# Shear strain between [010] and [100] as a means to set the band gap of Sc2InN3 (C2/m)

We determine, with PBEsol in ABINIT 10.8.3, the shear strain between [010] and [100] at which Sc2InN3 (C2/m) attains a band gap of 0.717 eV to within 0.007 eV. The accessible settings are restricted to 0, +1.5, +3 and +4.5 %.

A first calculation at 0 % yields 0.791 eV.

The first run, at an extreme setting, gave a value too high, so only settings on one side remain. +3 % is next and gives 0.716 eV. This satisfies the tolerance, and the search is complete after two runs.